## Finding the strain along [001] under uniaxial stress that gives MoB (I4_1/amd) a wanted density

For MoB (I4_1/amd), we search for the strain along [001] under uniaxial stress that yields a density of 8.715 g/cm³, allowing a deviation of 0.009 g/cm³. Each trial is a calculation with r2SCAN in VASP. In answering it, we can draw only on calculations at -4.5, -3, -1.5 and 0 %, the settings at which runs are possible.

The search opens with a run at 0 %, and the result is 8.586 g/cm³. The result up to this point is too low. It is known that stretching a crystal usually lowers its density, so the setting has to be shifted accordingly, and with -3 % the calculation gives 8.710 g/cm³. This lies within the tolerance of the target, so the search ends here.